Identification of a crystal with a prescribed maximum zone-centre phonon frequency without LO shift among crystals of space group P-6m2

Which of 10 crystals of space group P-6m2 has a maximum zone-centre phonon frequency without LO shift of 423.7 cm⁻¹, within 10.0 cm⁻¹, is examined here with PBE in Quantum ESPRESSO, the maximum zone-centre phonon frequency without LO shift being calculated for one candidate at a time.

The mean atomic mass is already known for each candidate and is listed in the following table.

```
candidate  mean atomic mass (u)
Be2AlN2Cl                    18
LiScO2                       21
YAlN2                        36
ZrMoN2                       54
La2ZnP2Te                    89
Be2GaN2Cl                    25
Be2InN2Cl                    33
GaAlN2                       31
Tl3I2Br                     158
Nb2CO                        53
```

Earlier results indicate that, within crystals of space group P-6m2, the maximum zone-centre phonon frequency without LO shift mostly falls as the mean atomic mass rises: those with a higher mean atomic mass have a lower maximum zone-centre phonon frequency without LO shift. The search was directed on this basis.

1. For YAlN2, the first crystal calculated, the maximum zone-centre phonon frequency without LO shift comes out as 633.1 cm⁻¹.
2. The result lies above the target. Accordingly, La2ZnP2Te, whose mean atomic mass of 89 u is higher, is calculated next and gives 417.3 cm⁻¹.

This crystal is therefore the one that was sought, and the search was concluded after two runs.